CdGeP2 (I-42d): volume per atom against biaxial strain in the (110) plane

The task is to find the biaxial strain in the (110) plane for which the volume per atom of CdGeP2 (I-42d) equals 22.9 Å³, allowing 0.1 Å³. Runs are done with PBEsol in GPAW 26.7.0. Calculations are limited to the settings 0, +0.8, +1.6 and +2.4 %.

Run 1, at +0.8 %, gives 22.4 Å³. The result is too low, and stretching a crystal usually gives it more volume. Moved to +2.4 % accordingly, which gives 22.9 Å³. That meets the target of 22.9 Å³ within tolerance. No further runs needed.